**Screening crystals that contain magnesium for a wanted minimum direct gap**

We are looking among 8 crystals that contain magnesium for one with a minimum direct gap of 5.2 eV, to within 0.1 eV. Each candidate is calculated separately with mBJ in VASP. The crystal structures were relaxed beforehand with PBEsol, not with the method used for these values.

The table below lists the mean atomic mass of each candidate, which is already known.

```json
[
  {"candidate": "Mg3ZnO4 (R-3m)", "mean atomic mass (u)": 25.29},
  {"candidate": "Mg2SiSnN4 (I-4)", "mean atomic mass (u)": 31.43},
  {"candidate": "MgHg2Te2S (Imm2)", "mean atomic mass (u)": 118.79},
  {"candidate": "Mg5Zn2O7 (R-3m)", "mean atomic mass (u)": 26.02},
  {"candidate": "Lu2MgS4 (spinel)", "mean atomic mass (u)": 71.78},
  {"candidate": "MgZnTe2 (P-4m2)", "mean atomic mass (u)": 86.22},
  {"candidate": "Mg3GaInO6 (R3m)", "mean atomic mass (u)": 32.13},
  {"candidate": "MgCdC2O6 (R-3)", "mean atomic mass (u)": 25.67}
]
```

A useful guide for crystals that contain magnesium: in earlier results, a higher mean atomic mass mostly came with a smaller minimum direct gap. We choose candidates with this in mind.

We start with Mg2SiSnN4, which gives 3.6 eV. Too low. The next candidate is Mg3ZnO4, with a lower mean atomic mass of 25.29 u, and it gives 5.2 eV. That is within the tolerance, so this is the crystal we were looking for.